Crystals that contain scandium: identification of a crystal with a specified band gap

Task: among 11 crystals that contain scandium, find one with a band gap of 1.1 eV ± 0.1 eV. Candidates are calculated one by one with PBE in CP2K 2026.2.

Earlier calculations give the formation energy of all candidates. They are collected in the following table.

<table>
<tr><th>candidate</th><th>structure</th><th>formation energy (eV/atom)</th></tr>
<tr><td>ScGaAsN</td><td>P3m1</td><td>−0.8855</td></tr>
<tr><td>Sc2InBN4</td><td>R-3m</td><td>−0.4428</td></tr>
<tr><td>ScNb3Re2</td><td>Imm2</td><td>−0.1339</td></tr>
<tr><td>ScTaO4</td><td>I4_1md</td><td>−3.2247</td></tr>
<tr><td>Sc3BN4</td><td>P3m1</td><td>−1.2051</td></tr>
<tr><td>Ca2ScTaO6</td><td>P4/mmm</td><td>−3.1202</td></tr>
<tr><td>ScAl2InN4</td><td>R3m</td><td>−0.8891</td></tr>
<tr><td>ScFePd</td><td>Imma</td><td>−0.4581</td></tr>
<tr><td>ScAlAs2</td><td>R3m</td><td>−0.6281</td></tr>
<tr><td>La2YScO6</td><td>Pm</td><td>−3.3943</td></tr>
<tr><td>ScNbSn2</td><td>Pmn2_1</td><td>−0.1506</td></tr>
</table>

The selection was guided by earlier results for crystals that contain scandium, according to which those with a higher formation energy mostly have a smaller band gap. The search begins with ScNbSn2, which gives 0.0 eV. To raise the value, Sc3BN4 is calculated (formation energy −1.2051 eV/atom, lower): 1.8 eV. A straight line through the last two results puts the target at a formation energy of about −0.7950 eV/atom. Of those left, ScGaAsN comes nearest (−0.8855 eV/atom) and gives 0.6 eV. From a straight line through the latest two points, a formation energy of about −1.0187 eV/atom is expected. ScAl2InN4 (−0.8891 eV/atom) is calculated next: 1.6 eV. Closest result so far: 1.6 eV, for ScAl2InN4. By the guiding rule and the computed values, the wanted formation energy should fall between −0.8891 eV/atom and −0.8855 eV/atom. No untried candidate is found there, so the search toward 1.1 eV is closed after four runs.